# The maximum zone-centre phonon frequency without LO shift of crystals of three elements: a screening

The task: among 11 crystals of three elements, find a crystal with a maximum zone-centre phonon frequency without LO shift of 479 cm⁻¹, within 20 cm⁻¹. VASP 6.6.1 with r2SCAN calculates one candidate after another.

We know the mean nearest-neighbour distance of each candidate from earlier calculations, and the table shows these values.

```
candidate,structure,mean nearest-neighbour distance (Å)
NbAl6W,P4/mmm,2.699
BaPtSi3,I4mm,2.651
MnCdTe2,R3m,2.770
Al2BSb3,I-4m2,2.519
InAlSb2,P-4m2,2.726
InMoO4,Cmmm,1.980
K2NiO2,I4/mmm,2.102
MgGa2Se4,I-42m,2.451
YOF,R-3m,2.314
SrPd2As2,I4/mmm,2.716
GaAgSe2,I-42d,2.480
```

The choice follows a trend from earlier results for crystals of three elements: those with a larger mean nearest-neighbour distance mostly have a lower maximum zone-centre phonon frequency without LO shift.

We begin with MnCdTe2 and obtain 180 cm⁻¹.

Since the value is too low, we choose MgGa2Se4, with a smaller mean nearest-neighbour distance of 2.451 Å. The calculation gives 292 cm⁻¹.

The value falls short, so the search moves to a smaller mean nearest-neighbour distance. YOF, at 2.314 Å, returns 484 cm⁻¹.

So the search ends here, with the crystal it looks for.